At which strain along [0001] under uniaxial stress does the volume per atom of Hf2WMo3N6 (P3m1) come to 10.642 Å³, within 0.007 Å³? We answer this with r2SCAN runs in VASP 6.6.1. We can run the calculations only at -1.6, -0.8, 0, +0.8 and +1.6 %.

We start at 0 % and get 10.606 Å³. So far the value is too low, and stretching a crystal usually gives it more volume. This points to +0.8 % as the next setting. It gives 10.640 Å³. This is within the tolerance, so the search stops here.